### Candidates for a given cohesive energy among crystals that contain strontium

The question addressed is which of 9 crystals that contain strontium has a cohesive energy of 5.48 eV/atom, within 0.04 eV/atom. The cohesive energy is calculated one candidate at a time with PBEsol in VASP. All calculations were performed on structures previously relaxed with r2SCAN.

The table below lists the known mean atomic mass of each candidate.

```
candidate	mean atomic mass (u)
BaSrO4 (Cmmm)	48.2
SrC2 (C2/m)	37.2
SrMgC4 (Cmmm)	26.7
SrCa2O3 (Immm)	36.0
SrBiAsO6 (P312)	51.9
SrMg2O3 (Immm)	30.7
Sr2SiGeO6 (Fm-3m)	37.2
Sr3PbO4 (Pm-3m)	66.8
SrPbO2 (P4/mmm)	81.7
```

For crystals that contain strontium, it is known from earlier results that a higher mean atomic mass mostly goes with a lower cohesive energy. Candidates are chosen with this in mind. A first calculation was made for SrBiAsO6, giving 4.77 eV/atom. To bring the result up, a candidate with a lower mean atomic mass is needed. The next calculation is for SrMgC4, with a mean atomic mass of 26.7 u, and gives 5.75 eV/atom. From a straight line through the last two points, the target is expected at a mean atomic mass of about 33.6 u. The run was made for SrCa2O3, whose mean atomic mass of 36.0 u is closest, giving 5.47 eV/atom. With this result, the crystal sought is identified, and the search is stopped.